We screen 10 crystals that contain phosphorus for a basal-plane lattice thermal conductivity at 300 K of 40.0 W/(m K), with a tolerance of 2.0 W/(m K). Each calculation uses PBEsol in VASP 6.6.1 and treats a single candidate.

Known values of the Debye temperature, from earlier calculations, are listed for each candidate in the table.

```
candidate   structure  elastic Debye temperature (K)
Al3InP4         P-4m2                            439
CsCdP          P4/nmm                            188
Ca2PBr           R-3m                            311
Ga3AsP2          P3m1                            395
Ga3P2N          I-4m2                            465
B2SbP           P-4m2                            635
AlGa2InP4       P-4m2                            402
AlInP2            R3m                            375
In6SbAs3P2       P3m1                            236
Al2BP3           P3m1                            598
```

Among crystals that contain phosphorus, those with a higher Debye temperature mostly have a higher basal-plane lattice thermal conductivity at 300 K, according to earlier results. The search uses this trend.

Our first candidate, CsCdP, yields 3.0 W/(m K). The result undershoots. A higher Debye temperature should help, so we take Ca2PBr (311 K). It returns 2.6 W/(m K). Ca2PBr does not follow the trend. Its result moves away from the target, so the Debye temperature is not the sole guide. The search goes on. Since the value is below the target, we try Ga3AsP2, with a higher Debye temperature of 395 K. This gives 41.4 W/(m K). The target, 40.0 W/(m K), is thus met by this crystal. In total the search took three runs.